Calculations with PBEsol in VASP seek the share of O replaced by N at which the lattice parameter b of AlGaO3 (P2_1) equals 5.0106 Å, within 0.0050 Å. Runs can be made at 0, 5.56, 8.33 and 16.67 % only.

At 5.56 %, the first result is 5.0397 Å. This is too high. One run does not show which way to go. A second run is made at 8.33 %. It gives 5.0586 Å. A linear estimate from the last two runs puts the target near 1.3 %. The closest setting is 0 %, which gives 5.0094 Å. This is close enough to the target. The search took three runs in all.